This part of the data set asks at which thickness of a film with (100) faces the minimum direct gap of GePbSeS (Pmn2_1) reaches 0.866 eV, within 0.007 eV. The answer comes from calculations with PBEsol in VASP 6.6.1. Within this data set, results can only be looked up at 4.1, 6.1, 8.1 and 10.2 Å.

The first setting tried is 4.1 Å, and the result is 1.366 eV.

The search started at one end of the available settings. That first value is too high, so the remaining candidates all lie on one side, and 6.1 Å comes next. Its result is 0.868 eV.

That lies close enough to the target of 0.866 eV, so no further runs are needed.